# Adjusting the pressure to reach a set lattice parameter b in BaSi (Cmcm)

At which pressure does the lattice parameter b of BaSi (Cmcm) come to 11.884 Å, within 0.020 Å? This was determined from SevenNet-l3i5 calculations performed in SevenNet. Runs are available at 0, 0.5, 1 and 1.5 GPa and at no other settings.

The first calculation, at 0 GPa, gave 12.227 Å.

It is known that pressure usually shortens the lattice parameters. With the current value too high, the search moved to 0.5 GPa, where the result was 12.073 Å.

The last two results, joined by a straight line, point to about 1.11 GPa. A calculation at the nearest available setting, 1 GPa, gave 11.959 Å.

A linear estimate based on the last two runs places the target near 1.33 GPa. We therefore calculated at 1.5 GPa, the closest available setting, and obtained 11.874 Å.

The result is within the tolerance, and no further runs were needed. In total the search took four runs.

For reference, the runs described above are summarised below in chronological order.

| pressure (GPa) | b (Å) |
|---|---|
| 0 | 12.227 |
| 0.5 | 12.073 |
| 1 | 11.959 |
| 1.5 | 11.874 |